The aim is to determine the biaxial strain in the (0001) plane for which ZrHfCN (P-6m2) attains a density of 9.95 g/cm³, within a tolerance of 0.02 g/cm³. The calculations are carried out in MACE with MACE-MPA-0. Calculations are available only at the following settings: -3, -2, -1 and 0 %.

The first run, at 0 %, gives 9.80 g/cm³.

So far the result is too low. It is known that stretching a crystal usually lowers its density. The search therefore moves to -2 %, which yields 10.11 g/cm³.

A straight line through the last two runs reaches the target at about -1.0 %. The nearest available setting is -1 %, which gives 9.95 g/cm³.

The result is within the tolerance, so no further run is needed. In total, three runs were made.